## Setting the bulk modulus of Al2Ru (Fddd) through control of pressure

At which pressure the bulk modulus of Al2Ru (Fddd) reaches 181 GPa, within 2 GPa, is determined below by a series of PBEsol calculations in VASP 6.6.1. The available runs are restricted to the settings 0, 2, 4 and 8 GPa.

A first calculation at 2 GPa gives 189 GPa. As the value is too high and its dependence on the setting is not yet known, the next run is placed at 8 GPa. It gives 214 GPa. From the last two runs, a linear estimate puts the target at approximately 0.1 GPa. The next run is therefore at 0 GPa, the nearest setting available, and gives 180 GPa. The result agrees with the target of 181 GPa within the tolerance, so no further run is needed.